### A target mean nearest-neighbour distance among crystals that contain iron

Target: a mean nearest-neighbour distance of 2.3172 Å, within 0.0400 Å. Candidates: 13 crystals that contain iron. Each is calculated in turn with PBE in VASP. The table lists the known mean atomic mass for each candidate.

| candidate | structure | mean atomic mass (u) |
|---|---|---|
| LiFeO2 | P6_3mc | 23.70 |
| HfFe2PbO6 | R3 | 59.34 |
| Ca2TaFeO6 | I4/m | 41.29 |
| BaFeHgAs2 | I-4m2 | 108.72 |
| TlFe3Te3 | P6_3/m | 107.82 |
| Fe2NiRuB2 | Fmm2 | 48.85 |
| FeHO2 | Pnma | 22.21 |
| LaFePO | P4/nmm | 60.43 |
| Fe4PdRu | Cmmm | 71.81 |
| BaCaNbFeO6 | F-43m | 42.22 |
| FeBC | P6_3mc | 26.22 |
| Ti2FeMo | P2/m | 61.88 |
| BaFeSnTe4 | I-4 | 117.47 |

The choice is guided by earlier results for crystals that contain iron: where the mean atomic mass is higher, the mean nearest-neighbour distance is mostly larger as well. For BaCaNbFeO6, the first candidate, the mean nearest-neighbour distance comes out as 2.1673 Å. Too low. Next comes HfFe2PbO6, with a higher mean atomic mass of 59.34 u. Result: 2.0234 Å. The result of HfFe2PbO6 is further from the target, not closer. So more than the mean atomic mass is at work. The search goes on. Since the value is too low, Fe4PdRu is tried next for its higher mean atomic mass of 71.81 u. It gives 2.4724 Å. By a straight line through the two latest results, the target lies near a mean atomic mass of 67.50 u. Ti2FeMo, at 61.88 u, is nearest and gives 2.5624 Å. The result for Ti2FeMo moved away from the target, against the rule of thumb. So the mean atomic mass is not all that counts. The search continues. Since the value is too high, LaFePO is tried next for its lower mean atomic mass of 60.43 u. It gives 2.2900 Å. This is the crystal that was looked for, so the search ends.